This search runs through 9 crystals of three elements one by one. It stops at a band gap of 8.481 eV, within 0.100 eV. All calculations use mBJ in VASP 6.6.1. These calculations start from structures relaxed with PBEsol.

The table below gives the known mean atomic mass of each candidate.

```
candidate,structure,mean atomic mass (u)
MgZnSe2,P3m1,61.91
Zn3CdS4,P-43m,54.60
Al2InP3,I-4m2,43.62
Cs2PtI6,Fm-3m,135.81
YScN2,C2/m,40.47
Zn3HgTe4,P-43m,113.39
SnPb4Te5,C2/m,158.55
AlNO4,I-4,17.50
AlCuO2,P6_3/mmc,30.63
```

Earlier results for crystals of three elements show a trend. Those with a higher mean atomic mass mostly have a smaller band gap. This guides the choice.

First up: MgZnSe2, with a calculated band gap of 3.098 eV.

The result falls short of the target. So the search moves to a lower mean atomic mass, picking AlNO4 (17.50 u). The result is 8.529 eV.

The result matches 8.481 eV. This crystal is the answer.